## Density of ReWS4 (P2_1/m) as a function of pressure

Goal: find the pressure at which ReWS4 (P2_1/m) has a density of 7.722 g/cm³, within 0.020 g/cm³. We use rev-vdW-DF2 calculations in VASP 6.6.1. Values are available at 0, 1, 2 and 3 GPa. Other settings have no entries.

The first run, at 0 GPa, gives 7.531 g/cm³.

The current value is too low. The next setting is 1 GPa, because pressure raises the density. The result is 7.710 g/cm³. The target is met within the tolerance. The search ends after two runs.